The question was which of 14 crystals of two elements has a maximum zone-centre phonon frequency without LO shift of 640.00 cm⁻¹, within 20.00 cm⁻¹. We calculated the maximum zone-centre phonon frequency without LO shift for one candidate at a time with PET-OMAD-S in UPET 0.3.1. Values of volume per atom for all candidates were available from earlier calculations:

<table>
<tr><th>candidate</th><th>structure</th><th>volume per atom (Å³)</th></tr>
<tr><td>In6Te7</td><td>P2_1/m</td><td>30.0</td></tr>
<tr><td>CuSn</td><td>NiAs type</td><td>18.2</td></tr>
<tr><td>HfB2</td><td>P6/mmm</td><td>9.8</td></tr>
<tr><td>NbMo</td><td>Imm2</td><td>16.3</td></tr>
<tr><td>NiB</td><td>Pnma</td><td>7.9</td></tr>
<tr><td>V2B</td><td>CdI2 type</td><td>11.1</td></tr>
<tr><td>Ta3Sb</td><td>Pm-3n</td><td>18.0</td></tr>
<tr><td>Si3Pb</td><td>P-4m2</td><td>24.2</td></tr>
<tr><td>CuRh3</td><td>P-6m2</td><td>13.1</td></tr>
<tr><td>HfNi</td><td>Cmcm</td><td>15.8</td></tr>
<tr><td>Al3Sn</td><td>C2/m</td><td>19.2</td></tr>
<tr><td>Be3Cu</td><td>C2/m</td><td>8.6</td></tr>
<tr><td>ReC2</td><td>P6_3/mmc</td><td>9.2</td></tr>
<tr><td>Ta3Nb</td><td>P2/m</td><td>17.6</td></tr>
</table>

For crystals of two elements, earlier results indicated that the maximum zone-centre phonon frequency without LO shift is mostly lower where the volume per atom is larger. The choice was guided by this.

1. First calculated was HfB2, with a maximum zone-centre phonon frequency without LO shift of 764.04 cm⁻¹.
2. This was too high, so a crystal with a larger volume per atom came next: CuRh3, whose volume per atom is 13.1 Å³. It gave 252.71 cm⁻¹.
3. A straight line through the last two results put the target at a volume per atom of about 10.6 Å³. The nearest remaining candidate was V2B (11.1 Å³), which gave 651.17 cm⁻¹.

This crystal met 640.00 cm⁻¹, which ended the search after three runs.